The aim is to find which of 14 crystals that contain germanium has a density of 7.1 g/cm³, to within 0.2 g/cm³. The density is calculated for one candidate at a time with PET-MAD-S 1.6 in UPET.

The mean atomic mass of each candidate is already known and is listed below.

| candidate | mean atomic mass (u) |
|---|---|
| Si7GeSn4 (Cm) | 62 |
| ZrSiGe2O6 (Pmm2) | 36 |
| Pd6Si2Ge (P-6) | 85 |
| Si3Ge2C (Imm2) | 40 |
| CdCu2GeTe4 (I-4) | 103 |
| Pd2SiGe (Pmn2_1) | 78 |
| LiGa2Ge (Heusler) | 55 |
| SnGeSiC (P3m1) | 58 |
| GeSnPb2 (R3m) | 151 |
| Zr2Ge2PI (P4mm) | 81 |
| La2MoGeN4 (P-6m2) | 63 |
| Hf2Si3GeN8 (Cm) | 45 |
| GeO2 (C2/m) | 35 |
| Ge7Pb (Amm2) | 89 |

In earlier results for crystals that contain germanium, those with a higher mean atomic mass have mostly had a higher density. This trend, which holds for crystals that contain germanium, is used to guide the choice.

Ge7Pb is tried first and gives 5.9 g/cm³.

As the result is too low, the search moves to a higher mean atomic mass, choosing CdCu2GeTe4 (103 u). This gives 5.9 g/cm³.

The value is below the target. The next candidate has a higher mean atomic mass: GeSnPb2, at 151 u, which gives 7.1 g/cm³.

With this result the crystal sought has been found, and the search ends.